Biaxial strain in the (0001) plane and the volume per atom of MgZn2HgS4 (P3m1)

Calculations with PBE in VASP 6.6.1 show at which biaxial strain in the (0001) plane the volume per atom of MgZn2HgS4 (P3m1) comes to 22.521 Å³, within 0.070 Å³. The available settings are -2.4, -1.2, 0, +1.2 and +2.4 %. No others can be used.

The first run, at -2.4 %, gives 21.810 Å³. The value so far is too low. It is known that stretching a crystal usually gives it more volume. The next run therefore used 0 % and gave 22.510 Å³. The result lies within the tolerance. No further runs are needed.